**Adjusting the strain along [0001] under uniaxial stress to set the transverse strain of Li2TaNbO6 (R3)**

We sought the strain along [0001] under uniaxial stress at which the transverse strain of Li2TaNbO6 (R3) reaches −0.241 %, within 0.050 %, using PET-OMat-S+D3(BJ) calculations in UPET 0.3.1. Runs can be carried out only at -1.6, -0.8, +0.8 and +1.6 %, with no intermediate settings.

Starting at −1.6 %, we obtain 0.476 %. So far the value is too high. It is known that a crystal that is stretched in one direction usually shrinks across it, and the search therefore continues with −0.8 %, for which we obtain 0.234 %. A straight line through the last two runs reaches the target at about +0.77 %. The nearest available setting is +0.8 %, which gives −0.245 %. This agrees with the target of −0.241 % within the tolerance, and the search therefore ends here.